Screening of films that contain yttrium for a chosen surface energy

Among 13 films that contain yttrium, one with a surface energy of 2.369 J/m², within 0.050 J/m², was sought by calculating candidates in sequence with Quantum ESPRESSO and PBE. For each candidate, the mean nearest-neighbour distance was already available from earlier calculations. These values are as follows.

| candidate | crystal structure | film | mean nearest-neighbour distance (Å) |
|---|---|---|---|
| YCu(110) | CsCl type | 12.3 Å | 2.9108 |
| YSc2AlN4(010) | C2/m | 4.8 Å | 2.0261 |
| YNi(001) | Pnma | 11.0 Å | 2.6304 |
| Y2O3(0001) | R-3c | 10.1 Å | 2.1748 |
| Y2HfO5(001) | Cmcm | 5.4 Å | 2.0745 |
| Y2AlGe2Sn(100) | C2/m | 5.2 Å | 2.9453 |
| LaY3P4(100) | I4/mmm | 5.8 Å | 2.7807 |
| Ba2YNbO6(110) | Fm-3m | 9.0 Å | 2.1679 |
| Y3C2I(11-20) | P-3m1 | 7.5 Å | 2.4583 |
| NaYO2(11-20) | R-3m | 6.8 Å | 2.1956 |
| YVSi2(010) | Pmc2_1 | 10.8 Å | 2.5344 |
| YB12(001) | Fm-3m | 3.7 Å | 1.7405 |
| Y2ScInN4(11-20) | R-3m | 6.8 Å | 2.1573 |

The choice was guided by earlier results for films that contain yttrium, in which a larger mean nearest-neighbour distance mostly came with a lower surface energy.

I began with YNi(001), which gave 1.275 J/m².

This is too low, so I turned to a crystal with a smaller mean nearest-neighbour distance: Y2HfO5(001), whose mean nearest-neighbour distance is 2.0745 Å. It gave 1.301 J/m².

The value was too low. YB12(001) has a smaller mean nearest-neighbour distance (1.7405 Å) and gave 3.528 J/m².

I estimated the required mean nearest-neighbour distance at about 1.9143 Å with a straight line through the last two points. YSc2AlN4(010), at 2.0261 Å, was the closest match left and gave 2.349 J/m².

This crystal is the one that was sought, and the search ended after four runs.